Selection of a crystal with a given formation energy from crystals of space group P312 that contain oxygen

The question is which of 10 crystals of space group P312 that contain oxygen has a formation energy of −1.685 eV/atom, within 0.030 eV/atom. The formation energy is calculated for one candidate at a time with r2SCAN in the unnamed plane-wave code. The candidates are listed with their known mean atomic mass.

| candidate | mean atomic mass (u) |
|---|---|
| BaBiAsO6 | 57 |
| SrMnSO6 | 30 |
| SrMnTeO6 | 41 |
| SrMnWO6 | 47 |
| SrPtTeO6 | 56 |
| SrMnSeO6 | 35 |
| BaNbSbO6 | 50 |
| SrBiAsO6 | 52 |
| SrReTeO6 | 55 |
| SrMoTeO6 | 45 |

For crystals of space group P312 that contain oxygen, earlier results indicate that the formation energy is mostly higher when the mean atomic mass is higher. This trend was applied when selecting candidates.

SrMnWO6 is calculated first, and its formation energy comes out as −2.552 eV/atom. With the result below the target, BaBiAsO6 is calculated next, as its mean atomic mass of 57 u is higher. This yields −1.681 eV/atom. This crystal matches the target of −1.685 eV/atom within the tolerance and is taken as the result of the search.